**Search over share of Pt replaced by Pd for a target mean nearest-neighbour distance of Pt (fcc)**

The aim was to find the share of Pt replaced by Pd at which the mean nearest-neighbour distance of Pt (fcc) reached 2.7683 Å, within 0.0020 Å. This was answered with WC calculations in SIESTA. Runs were possible only at the following settings: 0, 25, 50, 75 and 100 %.

At 0 %, the first run gave 2.7795 Å.

With the first run already at the end of the available settings and its result too high, only one side was left to search. The run at 25 % followed and gave 2.7676 Å.

This was within the tolerance, and the search ended after two runs.